# Adjusting share of P replaced by As to reach a target shear modulus in AlB2SbP2 (P3m1)

Calculations at the HSE06 level in the unnamed code are used here to find at which share of P replaced by As the shear modulus of AlB2SbP2 (P3m1) equals 80.96 GPa, within 0.40 GPa. At present, the calculations can be carried out at 0, 25, 50, 75 and 100 % only.

At 75 %, the first result is 76.76 GPa. Since the value is too low and a single run gives no direction, 50 % is tried next, with a result of 78.14 GPa. Not far enough yet. Continuing in the same direction to 25 % gives 80.94 GPa. That is close enough to 80.96 GPa, and the search stops after three runs.